At which biaxial strain in the (111) plane does the mean nearest-neighbour distance of Si (diamond) reach 2.337 Å, within 0.002 Å? We answer this with PBEsol calculations in VASP. Runs can be performed at -2, -1, 0, +1 and +2 %, but not at any intermediate setting.

A first run at 0 % gives 2.354 Å.
The value we have is too high, and stretching a crystal usually moves its atoms apart. This places the next run at -1 %, which returns 2.338 Å.
The result falls within the tolerance, and no further runs are needed.